### Searching crystals of space group Pnma that contain oxygen for a crystal with a given minimum direct gap

The task is to find which of 9 crystals of space group Pnma that contain oxygen has a minimum direct gap of 1.79 eV, within 0.10 eV. The minimum direct gap is calculated for one candidate at a time with PBEsol in SIESTA. For each candidate, the volume per atom is already known from earlier calculations:

```
candidate,volume per atom (Å³)
BaO2,16.261
ZnIn2O4,12.862
HfO2,9.750
Sr2WO5,13.504
CsSO2F,20.936
Ba2WO5,15.081
WPb2O5,14.162
ZrO2,21.058
ZnGeO3,9.507
```

The choice of candidate follows a trend from earlier results for crystals of space group Pnma that contain oxygen: where the volume per atom is larger, the minimum direct gap is mostly larger as well. Calculation of HfO2 comes first and gives 3.27 eV. To lower the result, the search moves to a smaller volume per atom, choosing ZnGeO3 (9.507 Å³). Its result is 1.73 eV. The value meets the target 1.79 eV within the tolerance, so this crystal is the result of the search.